You wanted to know what pressure brings the band gap of SrCaZr2O6 (Imm2) to 3.781 eV, give or take 0.005 eV. I ran LDA calculations in ABINIT to find out. The calculations can only be run at 0, 5, 10, 15 and 20 GPa.

A first calculation at 20 GPa came out at 3.815 eV. The first run used a setting at one end of the range, and its result was too high. That leaves only the settings on one side, so I tried 10 GPa next, which gave 3.780 eV. That falls within the tolerance, so no further runs were needed.